I want to know at which biaxial strain in its plane the band gap of GeSn3Se7S (single layer) reaches 0.431 eV, within 0.009 eV. I answer this with PBEsol calculations in VASP. The available runs cover -1, 0, +1 and +2 % and nothing in between.

The run at +2 % comes out at 0.539 eV. My first run used a setting at one end of the available range, and the value came out too high. That left only the settings on one side. I ran 0 % next, and it gave 0.451 eV. That moved toward the target without reaching it. Next is −1 %, further on, which gives 0.406 eV. The search ends without a match. The target, 0.431 eV, falls between the results for the neighbouring settings −1 % and 0 %, and neither of them is close enough. I list 0 % as the nearest, with 0.451 eV. Interpolating linearly between the two, I would expect the target at about −0.4 %.

Each run discussed in this entry appears in the following table, in the order it was made.

| strain (%) | band gap (eV) |
|---|---|
| 2 | 0.539 |
| 0 | 0.451 |
| −1 | 0.406 |